This entry records a search for the biaxial strain in the (001) plane at which KLaTi2O6 (P4/mmm) has a volume per atom of 12.16 Å³, to within 0.04 Å³. All runs use PET-OMat-S+D3(BJ) in UPET 0.3.1. Only the settings -2.4, -1.2, 0, +1.2 and +2.4 % were available for the calculations.

The initial run at 0 % returned 11.96 Å³.

The present result is too low, and because stretching a crystal usually gives it more volume, the appropriate side of the range is clear. The next run, at +1.2 %, returned 12.16 Å³. The result agrees with the target of 12.16 Å³ within the tolerance, so no further runs are needed. The search took two runs.